At which share of Ti replaced by Zr does the mean nearest-neighbour distance of TiNiSn (half-Heusler) reach 2.5522 Å, within 0.0040 Å? Runs with PBEsol in VASP answer this. The choice is limited to 0, 25, 50, 75 and 100 %, since calculations are possible at these settings and at no others.

Starting at 0 %, the result is 2.5410 Å.

The search began at the limit of the available settings, and the result there was too low. With only one direction left open, the next run took 25 % and returned 2.5532 Å.

This is within the tolerance. The search is complete after two runs.

An exact 2.5522 Å would lie at roughly 23.0 %, interpolating between the runs.